Which of 11 crystals of space group P6_3/mmc has an elastic constant C12 of 87.76 GPa, within 4.00 GPa? I calculated the elastic constant C12 for one candidate at a time, using LDA in SIESTA. Earlier calculations already give the volume per atom of every candidate. They are listed below.

<table>
<tr><th>candidate</th><th>volume per atom (Å³)</th></tr>
<tr><td>WMoN2</td><td>9.8</td></tr>
<tr><td>NaAuSe</td><td>21.5</td></tr>
<tr><td>Na3P</td><td>22.0</td></tr>
<tr><td>Ge</td><td>22.7</td></tr>
<tr><td>Na3Sb</td><td>27.4</td></tr>
<tr><td>WS2</td><td>17.0</td></tr>
<tr><td>BaInP</td><td>27.8</td></tr>
<tr><td>LiYO2</td><td>14.5</td></tr>
<tr><td>GaCuO2</td><td>10.6</td></tr>
<tr><td>NaTaO2</td><td>10.4</td></tr>
<tr><td>LiSnPb</td><td>25.1</td></tr>
</table>

The choice of candidates rests on earlier results for crystals of space group P6_3/mmc: those with a larger volume per atom mostly have a lower elastic constant C12.

1. First candidate: WS2, giving 57.67 GPa.
2. Since the value is too low, the next choice is LiYO2, whose volume per atom is smaller at 14.5 Å³. The result is 65.76 GPa.
3. The result is below the target, so I took GaCuO2, with a smaller volume per atom of 10.6 Å³. It gives 88.90 GPa.

So this crystal is the one that was wanted, and no further candidates need to be checked.